Calculations with PBE in GPAW determine at which thickness of a film with (11-20) faces the band gap of BeTe (wurtzite) reaches 2.89 eV, to within 0.04 eV. The accessible settings are limited to 4, 8, 12 and 16 Å.

Run one, at 16 Å: 2.19 eV. Since the first run sat at the edge of the available settings and fell short of the target, the search can move in one direction only. 12 Å comes next and yields 2.27 eV.

The direction was right, the step too small. At 8 Å, further along, the value is 2.44 eV. Still short of the target after a step in the right direction. Going on to 4 Å gives 2.89 eV. This matches the target within the tolerance. The search ends here, after four runs.